Crystals that contain selenium: looking for a chosen electronic permittivity

Here the task is to find, among 10 crystals that contain selenium, a crystal whose electronic permittivity is 4.505, with a tolerance of 0.100. Each candidate is calculated separately with PBEsol, running VASP 6.6.1.

Here is the minimum direct gap of each candidate, as found in earlier calculations.

```
candidate     structure  minimum direct gap (eV)
Sr2CaSe3          P-3m1                    2.664
Be2TeSe           I-42d                    2.038
Be4TeSe3          P-43m                    1.857
MgZn2SeS2         I-4m2                    1.931
CdPbSeS            P3m1                    1.470
ZnAlAsSe            R3m                    1.327
SeO2         P2_12_12_1                    3.284
SrCa2Se3          P-3m1                    2.731
LiTaSe2        P6_3/mmc                    1.535
CaCu2SiSeS3          Cm                    1.705
```

Among crystals that contain selenium, a larger minimum direct gap has mostly gone with a lower electronic permittivity in earlier results, so I let that steer the search.

My first choice is CdPbSeS, with a result of 7.466. The result is too high. The next candidate should have a larger minimum direct gap, so I take Be2TeSe, with 2.038 eV, and obtain 6.960. Since the value lies above the target, I choose a crystal with a larger minimum direct gap. This is SrCa2Se3 (2.731 eV), which gives 5.712. Too high, then. I move to SeO2, whose minimum direct gap is larger at 3.284 eV, and get 4.539. That meets the target 4.505 within the tolerance, so the search ends with this crystal.